## Crystals that contain magnesium: screening by Debye temperature

The question here is which of the 9 crystals that contain magnesium comes to a Debye temperature of 304 K, to within 20 K. Calculations are done one candidate at a time, with PBEsol in VASP. Values of mean nearest-neighbour distance from earlier calculations are listed for every candidate below.

| candidate | structure | mean nearest-neighbour distance (Å) |
|---|---|---|
| LaMgNO | P4/mmm | 2.3255 |
| CaMg2PN | P4/mmm | 2.3121 |
| Mg6ZnO7 | I4/mmm | 2.1019 |
| Mg2ZnCdSe4 | R-3m | 2.7103 |
| MgAu | CsCl type | 2.8205 |
| MgCdHgS3 | P3m1 | 2.4906 |
| Mg2CdC3N6 | C2/m | 1.4867 |
| MgZnSn2O6 | R3 | 2.0383 |
| Mg4ZrSnO8 | F-43m | 2.0062 |

Earlier work on crystals that contain magnesium suggests that their mean nearest-neighbour distances and Debye temperatures mostly move in opposite directions, a larger mean nearest-neighbour distance going with a lower Debye temperature. That guided the selection here. The first candidate is Mg6ZnO7, with a Debye temperature of 837 K. As the result exceeds the target, the next candidate has a larger mean nearest-neighbour distance. MgAu (2.8205 Å) yields 228 K. Draw a straight line through the last two results. It reaches the target near a mean nearest-neighbour distance of 2.7308 Å. The closest remaining candidate is Mg2ZnCdSe4 (2.7103 Å), and it gives 295 K. That matches 304 K closely enough, so the search stops after three runs.